Among 8 crystals that contain tungsten, I looked for one with a minimum direct gap of 1.96 eV, within 0.02 eV. I calculated the minimum direct gap with r2SCAN+rVV10 in VASP 6.6.1, one candidate at a time. All structures come from an earlier relaxation with r2SCAN+D3(BJ), and I used them as they were. I already had the mean atomic mass of each candidate. The list follows.

```json
[
  {"candidate": "WMoTeS3 (Pm)", "mean atomic mass (u)": 83.93},
  {"candidate": "W4TeSe7 (Pm)", "mean atomic mass (u)": 117.98},
  {"candidate": "W2Mo2Se7S (Pm)", "mean atomic mass (u)": 95.37},
  {"candidate": "WS2 (R3m)", "mean atomic mass (u)": 82.65},
  {"candidate": "W2Mo2Se5S3 (Cm)", "mean atomic mass (u)": 87.55},
  {"candidate": "W2TeSe2S (Cm)", "mean atomic mass (u)": 114.21},
  {"candidate": "WSeS (Pm)", "mean atomic mass (u)": 98.29},
  {"candidate": "Cu2WS4 (I-42m)", "mean atomic mass (u)": 62.74}
]
```

The choice of candidates follows earlier results for crystals that contain tungsten: there, those whose mean atomic mass is higher mostly have a minimum direct gap that is smaller.

I started with W2Mo2Se5S3, whose minimum direct gap came out as 1.41 eV. The value lies below the target, so I went on to Cu2WS4, whose mean atomic mass is lower (62.74 u). It gave 1.95 eV. That is the crystal I was looking for: Cu2WS4, with 1.95 eV, found in two runs.